Looking through crystals of three elements for the right mean nearest-neighbour distance

Here the task was to find, among 14 crystals of three elements, a crystal with a mean nearest-neighbour distance of 2.05 Å (tolerance 0.03 Å). We worked through them one by one with MACE-MPA-0+D3(BJ) calculations in MACE 0.3.16. The mean atomic mass of every candidate was already known and was listed as follows.

```
candidate  structure  mean atomic mass (u)
Na3LiC4         Pmm2                  15.5
SiSn3O8         Cmmm                  42.7
GaAlP2        Pmn2_1                  39.7
W4Te3Se5          Cm                 126.1
ZnGa2S4          R3m                  47.6
ZrSnO4          Pmm2                  45.7
AlIn3P4         Amm2                  61.9
W4Se5S3         P3m1                 102.2
MnReS4           P-1                  61.6
NaSbO3          Cmcm                  38.5
GaInSb2       Pmn2_1                 107.0
MoTeSe         P-6m2                 100.8
Cs3GaO3         C2/m                  73.8
Sr3SeO2        P-3m1                  62.3
```

The choice was guided by earlier results for crystals of three elements, where those with a higher mean atomic mass mostly also had a larger mean nearest-neighbour distance.

We started with MoTeSe, which gave 2.63 Å. To bring the value down, the next pick had a lower mean atomic mass. It was NaSbO3, whose mean atomic mass was 38.5 u, and the result was 2.06 Å. That matched 2.05 Å, which made this the crystal we had been after.